It is asked at which pressure the volume per atom of Sc (hcp) reaches 23.43 Å³, within 0.20 Å³. The question is answered by calculations with PBE in the unnamed plane-wave code. The settings open to calculation are restricted to -2, -1, 0, 0.3, 0.7, 1.5, 3, 5, 7.5 and 10 GPa.

The search is begun at 10 GPa, where 21.31 Å³ is obtained. Because the current result is too low and pressure lowers the volume per atom, the search proceeds to 7.5 GPa. The value found there is 21.98 Å³. If the last two runs are joined by a straight line, the target is reached at about 2.09 GPa. The nearest setting that can be used is 1.5 GPa, where the value is 24.01 Å³. A straight line drawn through the last two points meets the target at about 3.21 GPa. The next run is carried out at the nearest available setting, 3 GPa, with the result 23.43 Å³. With this result the target of 23.43 Å³ is reached within the tolerance, and the search is ended.